## Maximum zone-centre phonon frequency without LO shift of MoSi2 (I4/mmm) as a function of pressure

The maximum zone-centre phonon frequency without LO shift of MoSi2 (I4/mmm) depends on the pressure. The setting at which it reaches 428.19 cm⁻¹, within 2.00 cm⁻¹, is located here by calculations with PET-OMAD-S in UPET. It should be understood that results can be obtained solely at 0, 3, 6 and 12 GPa.

The initial run is made at 12 GPa. It gives 443.94 cm⁻¹. The next run uses 3 GPa and gives 419.84 cm⁻¹. It was chosen because the first run, at a setting at one end of the range, had given a value that was too high, which left only settings on one side. On a linear estimate from the preceding two runs, the target should be met near 6.1 GPa. The next run is at 6 GPa, the nearest setting available, and gives 428.05 cm⁻¹. The result is thus close enough to the target, and the search is complete after three runs.

The table below records each run in the sequence in which it was performed.

<table>
<tr><th>pressure (GPa)</th><th>max. phonon at Γ, no LO shift (cm⁻¹)</th></tr>
<tr><td>12</td><td>443.94</td></tr>
<tr><td>3</td><td>419.84</td></tr>
<tr><td>6</td><td>428.05</td></tr>
</table>